This search asks which of 11 crystals of space group Cm has a formation energy of −2.08 eV/atom to within 0.07 eV/atom. Candidates are calculated one by one with PBEsol, using Quantum ESPRESSO 7.5.

From earlier calculations, the candidates have the following volumes per atom.

```
candidate,volume per atom (Å³)
Ta3Nb2VN3,12.67
Al3InAs3P,23.38
Y2AlGaO6,12.02
Cd2TeSe,31.20
Y3ScGaInN6,12.64
Zn4Hg4Se3S5,23.30
SiSn,26.49
ZnCdSi2O6,9.60
Ta3Nb2P5,15.50
Ta3Nb2C5,11.32
Sc5InN6,13.35
```

The choice is guided by a trend seen in earlier results for crystals of space group Cm: a larger volume per atom mostly means a higher formation energy. First we calculate Cd2TeSe and obtain −0.45 eV/atom. Too high, so we pick a smaller volume per atom. For Sc5InN6, with 13.35 Å³, we get −1.61 eV/atom. We need a lower value, so we choose ZnCdSi2O6 with its smaller volume per atom of 9.60 Å³. It gives −2.05 eV/atom. This crystal meets the target of −2.08 eV/atom, so the search stops after three runs.